A target lattice parameter c of 17.3381 Å for ZrHfO4 (R-3m), within 0.0080 Å, is approached by varying the pressure, with each run computed using PBEsol in Quantum ESPRESSO 7.5. The search was confined to the discrete settings 0, 2, 4, 6 and 8 GPa.

The search is started at 0 GPa, where 17.5022 Å is obtained.

The value obtained so far was too high. Since pressure usually shortens the lattice parameters, the search was moved to 4 GPa, where 17.4157 Å was obtained.

A linear estimate from the last two runs places the target near 7.6 GPa, so the closest available setting, 8 GPa, is used next and yields 17.3341 Å.

With this value, the target of 17.3381 Å is reached within the tolerance after three runs, and the search was stopped.

All runs described above are listed in the table below in the order in which they were performed.

| pressure (GPa) | c (Å) |
|---|---|
| 0 | 17.5022 |
| 4 | 17.4157 |
| 8 | 17.3341 |